**How the mean nearest-neighbour distance of Li2NbBiO6 (R3) responds to biaxial strain in the (0001) plane**

At which biaxial strain in the (0001) plane does Li2NbBiO6 (R3) have a mean nearest-neighbour distance of 2.0870 Å, to within 0.0020 Å? We address this with optB88-vdW calculations in SIESTA 5.4.2. Runs were possible only at the settings 0, +1.5, +3 and +4.5 %.

Run one is at 0 %, with a result of 2.0496 Å. The value obtained so far is too low. Since stretching a crystal usually moves its atoms apart, the search moves to +3 %. This run gives 2.0775 Å. By a linear estimate, the target lies at roughly +4.0 %. The run is made at +4.5 %, the nearest available setting. It returns 2.0880 Å. With 2.0880 Å at +4.5 %, the target is met. Three runs were needed in all.